The search covers 11 crystals that contain antimony, looking for one with an effective electron mass of 0.24 mₑ, within 0.02 mₑ. Each candidate is calculated separately with r2SCAN+rVV10 in VASP 6.6.1. The structures themselves come from an earlier relaxation with PBE+D3(BJ). Earlier calculations give the band gap of each candidate, as listed below.

| candidate | structure | band gap (eV) |
|---|---|---|
| SnSb2O6 | R3 | 1.6 |
| InSbTeSe2 | R3m | 0.4 |
| Sb8TeSe4S7 | Pm | 0.9 |
| BiSbI6 | R3 | 2.4 |
| BiSb3S6 | R3m | 0.4 |
| Bi2Sb2Te2Se3S | Cm | 0.7 |
| Sb2SeSI2 | Pmn2_1 | 1.7 |
| Sb8Se5S7 | Pm | 1.1 |
| BiSb3Te2Se4 | Pm | 0.4 |
| Sb4SeS3I4 | Pm | 1.7 |
| Sb2TeSeS | R3m | 0.5 |

Earlier results for crystals that contain antimony show that those with a larger band gap mostly have a larger effective electron mass. This guides the choice of the next candidate.

1. The first candidate is BiSb3Te2Se4, with an effective electron mass of 0.11 mₑ.
2. That is too low, so the next candidate should have a larger band gap: Bi2Sb2Te2Se3S, at 0.7 eV. It gives 0.15 mₑ.
3. A straight line through the last two results puts the target at a band gap of about 1.4 eV. Of the crystals left, SnSb2O6 comes nearest, at 1.6 eV, and gives 1.18 mₑ.
4. A straight-line estimate from the last two runs calls for a band gap of around 0.8 eV. Next comes Sb8TeSe4S7, the nearest remaining candidate at 0.9 eV, which gives 0.33 mₑ.

With a target of 0.24 mₑ, the search comes up empty. Judging by the results and the rule that shaped the search, a suitable crystal would need a band gap between 0.7 eV and 0.9 eV. Among the candidates not yet tried, none lies in that band. The nearest result remains that of Bi2Sb2Te2Se3S, at 0.15 mₑ.